**A scan over the biaxial strain in the (0001) plane to reach a wanted strain normal to the plane for CoRu3 (P-6m2)**

Our aim is a strain normal to the plane of −0.943 % for CoRu3 (P-6m2), within 0.100 %. The setting to vary is the biaxial strain in the (0001) plane, and each run is a PET-OMat-S calculation in UPET 0.3.1. Runs can be done at -2, -1, +1 and +2 %, but not at any setting in between or beyond.

At −2 %, the first result is 1.054 %.

So far the value is too high. Since a crystal that is stretched in a plane usually gets thinner across it, the next setting to try is −1 %, which gives 0.556 %.

A linear estimate from the last two runs points to about +2.0 %. We use +2 %, the nearest setting we can run, and obtain −1.180 %.

The runs at −1 % and +2 % fall on either side of the target. A run at +1 %, in between, gives −0.576 %.

Between +1 % and +2 %, two neighbouring settings, the result crosses the target of −0.943 %, yet neither result is close enough to count. The best we can offer is +2 %, which gives −1.180 %. Linear interpolation places the target near +1.6 %.